**Finding a crystal with a wanted Debye temperature among crystals of space group P-43m**

We searched 11 crystals of space group P-43m for a Debye temperature of 194.85 K within 10.00 K, calculating one candidate at a time with SevenNet-l3i5 in SevenNet. Candidates and their mean atomic mass, known beforehand:

| candidate | mean atomic mass (u) |
|---|---|
| Zn3CdTe4 | 102 |
| Al7GaAu4 | 87 |
| Pt4Si5Ge3 | 95 |
| Al4P3N | 27 |
| In4P3N | 71 |
| CaZn3O4 | 38 |
| FeCu3S4 | 47 |
| B4P3N | 19 |
| Mn3BeSe4 | 61 |
| Cd4TeSe3 | 102 |
| Ga4P3N | 48 |

Earlier results show that, for crystals of space group P-43m, the Debye temperature is mostly lower when the mean atomic mass is higher. This guides which candidate comes next.

The first candidate is In4P3N, with a Debye temperature of 270.38 K.

Since the value is too high, we pick Al7GaAu4 with its higher mean atomic mass (87 u) and obtain 193.96 K.

The target, 194.85 K, is met within tolerance, so the search ends with this crystal after two runs.